Our goal: tune the strain along [001] under uniaxial stress until the transverse strain of Ba2TiSnO6 (Pmm2) comes to -0.33 %, to within 0.03 %. Each run is a PBE calculation done in Quantum ESPRESSO. The settings we can run are -1.6, -0.8, +0.8 and +1.6 %, and those are the only ones available to us.

A first run at -0.8 % gives 0.18 %.
The value so far is too high. We know that a crystal that is stretched in one direction usually shrinks across it, so the next setting should be on the side this points to. That is +1.6 %, and it gives -0.34 %.
This result is close enough to the target of -0.33 %, which ends the search.